Which of 15 crystals of two elements has a volume per atom of 14.92 Å³, within 0.90 Å³? We calculate the volume per atom of one candidate at a time with PBE+D3(BJ) in VASP 6.6.1. We already know the mean atomic mass for all candidates. Here are the values.

| candidate | mean atomic mass (u) |
|---|---|
| AlAs (zinc blende) | 51.0 |
| Rb2As (P4/mmm) | 82.0 |
| In2Pt (antifluorite) | 141.6 |
| BiSb (C2) | 165.4 |
| HfPt (CsCl type) | 186.8 |
| WSi2 (I4/mmm) | 80.0 |
| PbS (WC type) | 119.6 |
| MgO (P6_3/mmc) | 20.2 |
| Al3Pd (Cu3Au type) | 46.8 |
| CdSe (wurtzite) | 95.7 |
| VSi2 (P6_222) | 35.7 |
| LiCl (rock salt) | 21.2 |
| KF (rock salt) | 29.0 |
| Si3N4 (P6_3) | 20.0 |
| BeTe (Pmmn) | 68.3 |

Among crystals of two elements, a higher mean atomic mass mostly goes with a larger volume per atom, according to earlier results. The search uses this to pick its next candidate.

1. We begin with BiSb, which gives 32.49 Å³.
2. Since the value lies above the target, we choose BeTe for its lower mean atomic mass, 68.3 u. Its result is 26.75 Å³.
3. That is too high, so we pick a crystal with a lower mean atomic mass: Si3N4, with 20.0 u. It gives 10.43 Å³.
4. A linear estimate from the last two results points to a mean atomic mass near 33.3 u. The closest candidate left is VSi2, at 35.7 u, which yields 12.25 Å³.
5. Drawing a straight line through the latest two points, we expect the target at a mean atomic mass of about 58.7 u. AlAs, with 51.0 u, is the nearest choice and returns 22.78 Å³.
6. On a straight line, the target sits at a mean atomic mass around 39.6 u. We pick Al3Pd, whose mean atomic mass of 46.8 u comes closest, and obtain 14.95 Å³.

This is the crystal the search is after, found after six runs.